### Finding the share of Te replaced by Se that gives Sb2AsTe2 (C2/m) a chosen lattice parameter a

I tried to determine the share of Te replaced by Se at which Sb2AsTe2 (C2/m) reaches a lattice parameter a of 11.081 Å, allowing a deviation of 0.030 Å. All runs were done with rev-vdW-DF2 in VASP 6.6.1. Only 0, 25, 50, 75 and 100 % could be used as settings in my runs.

The first calculation was at 25 %, and the result was 11.634 Å. Since the result was too high and a single run did not show the direction, I ran a second calculation at 50 %, which gave 11.541 Å.

To go further in the same direction, I ran 75 % next and obtained 11.302 Å. From a linear estimate based on the last two runs, the target should be at about 98 %. I ran the closest available setting, 100 %, and got 11.062 Å. The result is within the tolerance, which ended the search after four runs.